**Finding the pressure that gives SnBi2Te4 (I-4m2) a target lattice parameter a**

The goal is the pressure that brings the lattice parameter a of SnBi2Te4 (I-4m2) to 6.32 Å, within 0.01 Å. We calculate with PBE in CP2K. The data set contains runs at 0, 1, 2, 3 and 4 GPa only.

The first run, at 0 GPa, gives 6.37 Å. The value so far is too high. Since pressure usually shortens the lattice parameters, the search moves to 2 GPa, which gives 6.27 Å. A straight line through the two latest runs hits the target at roughly 1.0 GPa. At 1 GPa, the nearest available setting, the result is 6.32 Å. With this result inside the tolerance, the search is complete.